### Searching crystals that contain zinc for a given band gap

The question was which of 11 crystals that contain zinc has a band gap of 2.37 eV, within 0.09 eV. I calculated the band gap one candidate at a time with PBE in Quantum ESPRESSO 7.5.

The mean atomic mass was already known for every candidate, as listed below.

```
candidate	structure	mean atomic mass (u)
MgZnMo2O8	P2	34
Sc3Zn2GaO8	R-3m	33
ZnCu3	P-6m2	64
ZnNiPCl	I-4m2	48
LaZnNO	P4/nmm	59
MgZnCd6Hg2Te10	Pm	122
Mg2Zn2CdO5	Cm	37
MgZn3Se4	P3m1	67
Zn3BeO4	Cm	34
KMgZn3AsO3	Amm2	42
TiZn2SnO6	C2/m	39
```

For crystals that contain zinc, previous results suggest that the mean atomic mass and the band gap mostly move in opposite directions. Candidates with a higher mean atomic mass should therefore have a smaller band gap, and I chose on that basis.

First up was LaZnNO, with a result of 1.50 eV.

With the result too low, Mg2Zn2CdO5 came next because of its lower mean atomic mass (37 u). It gave 1.14 eV.

Against the rule of thumb, Mg2Zn2CdO5 took the result further from the target, which shows that the mean atomic mass isn't all that matters. Since the result was too low, I moved to a crystal with a lower mean atomic mass, Sc3Zn2GaO8 (33 u), and got 2.89 eV.

That is too high, so the next candidate needed a higher mean atomic mass: MgZnMo2O8, with 34 u. It gave 2.37 eV.

That matches the target of 2.37 eV, so the search among the crystals ended here after four runs.